Finding a desired effective hole mass among crystals of space group Cm that contain sulfur

We search 8 crystals of space group Cm that contain sulfur for an effective hole mass of 0.597 mₑ. The tolerance is 0.020 mₑ. Candidates are calculated one after the other with LDA in CP2K. Earlier calculations give the minimum direct gap of each candidate:

| candidate | minimum direct gap (eV) |
|---|---|
| In4Se3S | 0.329 |
| Cd3SeS2 | 0.679 |
| Ga4Se3S | 0.909 |
| Mo3Se2S4 | 1.343 |
| Al4Se3S | 1.419 |
| Mg2SeS | 2.567 |
| Zn4Te3S | 0.600 |
| Zn5PbSe3S3 | 1.475 |

This trend holds for crystals of space group Cm that contain sulfur in earlier results: a larger minimum direct gap mostly means a larger effective hole mass. It guides the next choice.

The search begins with Al4Se3S, which gives 0.429 mₑ. Below the target, the search moves to a larger minimum direct gap and takes Zn5PbSe3S3 (1.475 eV). This gives 0.600 mₑ. This crystal is the one sought, and the search stops.